At which share of Sn replaced by Pb does the lattice parameter a of LaSnO (P4/nmm) reach 4.1192 Å, within 0.0040 Å? To answer this I ran calculations with rev-vdW-DF2 in VASP 6.6.1. Runs are possible only at the following settings: 0, 25, 50, 75 and 100 %.

The calculation at 0 %, the first of the series, gave 4.0806 Å. 25 % was tried next, because the first run, made at the end of the range of settings, gave a value that was too low and left candidates on one side only. It gave 4.1016 Å.

On a straight line through the two latest runs, the target falls at about 46 %. The run at 50 %, the closest available, gave 4.1197 Å. With this result the target is met within the tolerance, after three runs.